HfTaVC3 (P3m1): which biaxial strain in the (0001) plane gives a volume per atom of 10.71 Å³, to within 0.01 Å³? Calculations with PET-OMAD-S in UPET 0.3.1 should answer this. Possible settings for the runs: 0, +0.5, +1 and +1.5 % only.

Began at 0 % and got 10.59 Å³. As the value is too low and stretching a crystal usually gives it more volume, the search moves to +0.5 %. This gives 10.65 Å³.

From a linear estimate the target lies at about +1.00 %. The run at +1 %, as near as is available, gives 10.72 Å³. That meets the target of 10.71 Å³ within tolerance. No further runs needed.